We searched for the strain along [11-20] under uniaxial stress that gave MnAs2O6 (P-31m) a volume per atom of 10.978 Å³, within 0.004 Å³. The calculations used SevenNet-0 in SevenNet. We could run the calculations at -2.4, -1.6, -0.8 and 0 % and at no other settings.

The first run was at -1.6 %. It gave 10.950 Å³. Stretching a crystal usually gives it more volume. The value so far was too low, so this fixed the side to search. We ran 0 % and obtained 11.008 Å³. From the last two runs, a straight line gave about -0.83 %. We took -0.8 %, the closest available. It gave 10.979 Å³. The result was close enough to the target of 10.978 Å³. The search ended after three runs.